Using PBEsol in VASP, we go through 12 silicon-doped crystals one at a time, looking for a substitution energy of 2.963 eV within 0.300 eV.

From earlier calculations we already know the change in volume per atom of each candidate:

```
candidate,crystal structure,defect,change in volume (%)
ZnAl2,P-3m1,"Si-doped, cell of 24 atoms",-0.674
Y2Sc3N5,Immm,"Si-doped, cell of 30 atoms",4.082
YSc4N5,R-3m,"Si-doped, cell of 30 atoms",4.030
V2AlC,P6_3/mmc,"Si-doped, cell of 32 atoms",-0.978
GaInSbAs,P3m1,"Si-doped, cell of 36 atoms",0.177
In6Sb5P,Pm,"Si-doped, cell of 24 atoms",-2.211
Al5Mo,P6_322,"Si-doped, cell of 36 atoms",-0.491
Al2CdS4,I-4,"Si-doped, cell of 35 atoms",0.508
ZrTiCN,R3m,"Si-doped, cell of 28 atoms",3.906
AlBSb2,R3m,"Si-doped, cell of 28 atoms",3.084
Al5Co2,P6_3/mmc,"Si-doped, cell of 28 atoms",-0.495
GaInAsP,R3m,"Si-doped, cell of 32 atoms",-0.454
```

Among silicon-doped crystals, a larger change in volume per atom mostly goes with a higher substitution energy, according to earlier results. That helps us pick the next candidate.

Our first calculation, for Si-doped ZnAl2, gives 0.265 eV.

Below the target, so we choose Si-doped AlBSb2, whose change in volume per atom of 3.084 % is larger, and obtain -0.566 eV.

This goes against the rule of thumb: Si-doped AlBSb2 takes us further from the target. The change in volume per atom is only part of the story, so we keep looking. Since the result is below the target, we pick Si-doped Y2Sc3N5, with a larger change in volume per atom of 4.082 %. Result: 6.288 eV.

A straight line through the last two results puts the target at a change in volume per atom of about 3.598 %. Of those left, Si-doped ZrTiCN comes nearest (3.906 %), and it gives 3.160 eV.

This is the crystal we were looking for, found after four runs.